We want the biaxial strain in the (0001) plane at which TiAs (NiAs type) has a mean nearest-neighbour distance of 2.6280 Å, give or take 0.0020 Å. To find it we run PET-MAD-S 1.6 calculations with UPET. What we have to work with is a fixed set of settings, namely -0.8, 0, +0.8 and +1.6 %.

First we try 0 %. That gives 2.6059 Å. The value so far is too low, and since stretching a crystal usually moves its atoms apart, the next setting to try is +0.8 %, which gives 2.6169 Å. Following a straight line through the last two results lands us near +1.61 %. Running at the closest setting, +1.6 %, we get 2.6278 Å. That result is within the tolerance, and the search ends.

If you want the whole sequence at a glance, every run so far is in the table below, in the order it was made.

| strain (%) | mean nearest-neighbour distance (Å) |
|---|---|
| 0 | 2.6059 |
| 0.8 | 2.6169 |
| 1.6 | 2.6278 |